Among 9 crystals of space group P3m1 that contain palladium, we search for one with a shear modulus of 57 GPa, within 2 GPa. Candidates are calculated one at a time with PET-OMat-S in UPET.

The table lists the mean nearest-neighbour distance of the candidates, taken from earlier calculations.

| candidate | mean nearest-neighbour distance (Å) |
|---|---|
| Co2Ni3Pd | 2.4758 |
| AgPd2Sn2 | 2.7414 |
| Fe2Co2NiPd | 2.4871 |
| Fe2Co7Pd | 2.4735 |
| AuPdSn2 | 2.7880 |
| MnPdBiSb | 2.7478 |
| NiPdRuSi6 | 2.3960 |
| InCoAgPd | 2.7118 |
| InAu2PdSb | 2.7866 |

Earlier results for crystals of space group P3m1 that contain palladium show that those with a larger mean nearest-neighbour distance mostly have a lower shear modulus, which guides the choice.

The shear modulus of InCoAgPd, the first candidate, comes out as 29 GPa.

The result is too low. Next is Fe2Co2NiPd, whose mean nearest-neighbour distance is smaller (2.4871 Å), giving 58 GPa.

This crystal satisfies the target within tolerance and is the one sought.